We seek the thickness of a film with (110) faces at which BAs (zinc blende) has an ionisation energy of 5.223 eV, to within 0.009 eV. The ionisation energy is calculated with PBE using VASP. All structures had been relaxed with PBEsol before these calculations were made. Consider only 6.7, 11.8, 16.9 and 21.9 Å, since runs at any other setting are not possible here.

The run at 21.9 Å returns 5.031 eV. At the outermost setting the value is too low. The remaining candidates all lie on one side, and the next is 16.9 Å. This run gives 5.046 eV. The last step went the right way but not far enough. The next run is at 11.8 Å, further on, and gives 5.085 eV. We proceed further, to 6.7 Å, because the previous step fell short. It gives 5.218 eV. Since this agrees with the target 5.223 eV within the tolerance, the search stops here.